Calculations with PBE+D3 in Quantum ESPRESSO are used to find out at which biaxial strain in the (0001) plane the mean nearest-neighbour distance of LuSi2 (P6/mmm) equals 2.5767 Å, within 0.0010 Å. Only the following settings are available for runs: 0, +0.5, +1 and +1.5 %.

Starting at 0 %, we find 2.5588 Å. Here stretching a crystal usually moves its atoms apart. With the value so far too low, that places the next run at +1 %, and the result there is 2.5773 Å.

That is within the tolerance, and the search is complete. An interpolation between the runs places the exact value of 2.5767 Å at about +0.968 %.